The search covers 14 crystals of three elements. Target: a minimum direct gap of 0.927 eV, within 0.090 eV. Each run is one PBEsol+D3 calculation in SIESTA 5.4.2 for one candidate. The structures used here come from an earlier relaxation with PBEsol.

We already have the mean atomic mass for all candidates. They are listed here.

```
candidate  structure  mean atomic mass (u)
Ga5As3P2         R3m                 63.53
AlGa2N3        I-4m2                 34.74
MgZnTe2          R3m                 86.22
GaAlN2         P-4m2                 31.18
Al5As3P2         R3m                 42.16
AlIn2N3        I-4m2                 49.77
Sn5PbC6         P3m1                 72.73
MgZn5O6         P31m                 37.27
MgSiN2        Pna2_1                 20.10
Cd7HgS8           Cm                 77.75
In2CdSe4         I-4                 93.99
InAgS2         I-42d                 71.70
AlInO3           R3c                 37.96
InAlN2            Pm                 42.45
```

Among crystals of three elements, earlier results link mean atomic mass and minimum direct gap: those with a higher mean atomic mass mostly have a smaller minimum direct gap. This helps us pick.

We calculate InAlN2 first. It gives 1.841 eV. The result is above the target. Next: a crystal with a higher mean atomic mass, namely Ga5As3P2 (63.53 u). Result: 0.988 eV. This is the crystal we wanted. It took two runs.